Among 10 crystals that contain nickel, one with a density of states near the Fermi level of 0.525 states/eV per atom, within 0.040 states/eV per atom, is sought. Each candidate gets its own PBEsol calculation in Quantum ESPRESSO. The candidates, with volume per atom as known from earlier calculations:

| candidate | structure | volume per atom (Å³) |
|---|---|---|
| FeNi6Pt | P4/mmm | 11.140 |
| Zr2InNiAu | Cmmm | 18.333 |
| CoNi2Cu | P-6m2 | 10.612 |
| Hf2Ni2Si3Ge | Pm | 14.861 |
| NiPtIr2 | P3m1 | 13.554 |
| Fe2Co3Ni2Pt | Pmmm | 11.236 |
| Al5Ni2Ru3 | P2/m | 12.642 |
| InNi2Sn | Heusler | 15.077 |
| Ti2Ni2Si3Ge | Pm | 13.566 |
| Al2CoNi | R3m | 12.568 |

Among crystals that contain nickel, a larger volume per atom has mostly gone with a lower density of states near the Fermi level in earlier results, so that guides which candidate to try.

1. The search begins with FeNi6Pt, whose density of states near the Fermi level is 1.211 states/eV per atom.
2. That is too high, so the next candidate should have a larger volume per atom: InNi2Sn, with 15.077 Å³, which gives 0.315 states/eV per atom.
3. The last two results give a linear estimate of about 14.154 Å³ for the volume per atom. Among the remaining crystals Ti2Ni2Si3Ge is closest, at 13.566 Å³. It gives 0.572 states/eV per atom.
4. Since the value is too high, Hf2Ni2Si3Ge is tried next for its larger volume per atom of 14.861 Å³. It gives 0.505 states/eV per atom.

That matches the target of 0.525 states/eV per atom within the tolerance. Search done after four runs.